### Selecting from crystals that contain molybdenum by maximum zone-centre phonon frequency without LO shift

The task is to find, among 13 crystals that contain molybdenum, a crystal whose maximum zone-centre phonon frequency without LO shift is 271.7 cm⁻¹ to within 10.0 cm⁻¹. Candidates are computed one by one with optB88-vdW in CP2K. The table below gives the known mean atomic mass of each candidate.

```
candidate	structure	mean atomic mass (u)
MoSeS	P-3m1	68.99
WMo	CsCl type	139.90
MoTeSe	P6_3mc	100.84
Mo4TeSe7	Cm	88.68
TiMo3Se8	P-6m2	80.62
MoTe2	R3m	117.05
WMoSe4	P-6m2	99.28
MoSi2	I4/mmm	50.71
MoO3	P2_1/m	35.99
WMo2	CdI2 type	125.25
ReMoTe4	Cm	132.09
WMoTe2Se2	P-6m2	115.49
MoN	WC type	54.98
```

In earlier results for crystals that contain molybdenum, candidates with a higher mean atomic mass have mostly had a lower maximum zone-centre phonon frequency without LO shift, which points the search in a useful direction.

The search begins with WMoSe4, which gives 334.3 cm⁻¹.

To bring the value down, we pick WMoTe2Se2, whose mean atomic mass of 115.49 u is higher. This yields 280.5 cm⁻¹.

The search is therefore over: this crystal meets the requirement.